# Adjusting share of Fe replaced by Mn to set the lattice parameter c of LaFeSi (P4/nmm)

Objective: find the share of Fe replaced by Mn at which the lattice parameter c of LaFeSi (P4/nmm) reaches 7.3755 Å within 0.0200 Å. Each run is a PET-OMat-S calculation in UPET. Runs are available only at the following settings: 0, 25, 50, 75 and 100 %.

The first run is made at 100 % and gives 7.7414 Å. First run: boundary setting, value too high. Consequently only one direction is open. The next run, with 75 %, returns 7.6012 Å. A straight line through the last two runs reaches the target at about 35 %. The nearest available setting is 25 %, which gives 7.3047 Å. Since the results at 25 % and 75 % bracket the target, 50 % is chosen next. Result: 7.3697 Å. The search is terminated: the tolerance is satisfied after four runs. An interpolated estimate for reaching exactly 7.3755 Å is 50.6 %.